At which strain along [111] under uniaxial stress does the volume per atom of Mg2Si (antifluorite) come to 21.565 Å³, within 0.020 Å³? Calculations with r2SCAN in GPAW answer this. No values are stored for settings other than 0, +0.8, +1.6 and +2.4 %.

The first run, at 0 %, gives 21.221 Å³. So far the result is too low, and stretching a crystal usually gives it more volume. This points to +0.8 % as the next setting. It gives 21.335 Å³. Following a straight line through the last two points, the target should be reached near +2.41 %. At +2.4 %, the closest available setting, the result is 21.566 Å³. Since this lies within the tolerance of the target, no further runs are needed.